At which pressure does the lattice parameter a of In2CuPS2 (I-4m2) reach 3.9485 Å? We allow a tolerance of 0.0040 Å and find the answer with PBEsol calculations in VASP 6.6.1. Only the following settings are open to us for calculations: 0, 1.5, 3, 4.5 and 6 GPa. Any answer must come from one of these.

The first run, at 0 GPa, gives 4.0165 Å. Let us use what we know from physics. The current value is too high, and pressure usually shortens the lattice parameters. That points us toward 3 GPa, and the calculation gives 3.9683 Å.

A straight line through the last two runs reaches the target at about 4.2 GPa. The nearest setting available is 4.5 GPa, and it gives 3.9477 Å. Because this is within the tolerance, the search is finished after three runs.